Wanted is the biaxial strain in the (010) plane at which the minimum direct gap of LaScAl2O6 (Imm2) comes to 3.655 eV, give or take 0.009 eV. The answer comes from calculations with PBEsol in Quantum ESPRESSO. Runs are possible only at 0, +1.5, +3 and +4.5 %.

The search begins at 0 %, which gives 3.716 eV.

The first run used an end setting. Its result is too high. So the remaining candidates all lie on one side. The run at +1.5 % comes next. It yields 3.652 eV.

This meets the target of 3.655 eV. The search took two runs.